The aim was to find the biaxial strain in the (001) plane at which the volume per atom of Mg2C3 (Pnnm) reached 12.068 Å³, within 0.020 Å³. Calculations with r2SCAN+rVV10 in VASP were used to answer this. The workflow allowed runs at -3.6, -2.4, -1.2 and 0 % and at no other settings.

At 0 %, the first run gave 12.402 Å³. The run left the value too high. As stretching a crystal usually gives it more volume, the setting was moved to -1.2 %, and the result was 12.233 Å³. Following a straight line through the last two points, the target was expected at about -2.4 %. The next run, at -2.4 %, gave 12.081 Å³. With the result within the tolerance around the target of 12.068 Å³, the search was complete after three runs.